For Si2Ge9Sn (Cm), the strain along [010] under uniaxial stress was sought at which the volume per atom equalled 24.399 Å³ to within 0.030 Å³. The runs used PET-OMat-S in UPET 0.3.1. Calculations could be carried out only at 0, +1.5, +3 and +4.5 %.

The search began at 0 %, which gave 24.184 Å³. The current value was too low, and stretching a crystal usually gives it more volume. Accordingly, +3 % was chosen as the next setting. Its run gave 24.619 Å³. A straight line through the last two runs reached the target at about +1.5 %. The nearest setting available was +1.5 %, which gave 24.399 Å³. The result lay close enough to the target of 24.399 Å³, so the search stopped here.